**Finding the pressure that gives Al2PBr (R-3m) a wanted density**

The question here concerns Al2PBr (R-3m): what pressure brings its density to 3.40 g/cm³, give or take 0.01 g/cm³? Calculations with PET-OMat-S, carried out in UPET 0.3.1, provide the answer. The settings available for the runs are limited to 0, 0.5, 1, 1.5 and 2 GPa.

A first calculation at 0 GPa returns 3.27 g/cm³. The result up to this point is too low. It is known that pressure raises the density, so the setting has to be shifted accordingly, and with 0.5 GPa the calculation gives 3.30 g/cm³. A straight line through the last two runs reaches the target at about 2.17 GPa. The nearest available setting is 2 GPa, and there the result is 3.40 g/cm³. With this result inside the tolerance, the search stops, having taken three runs in total.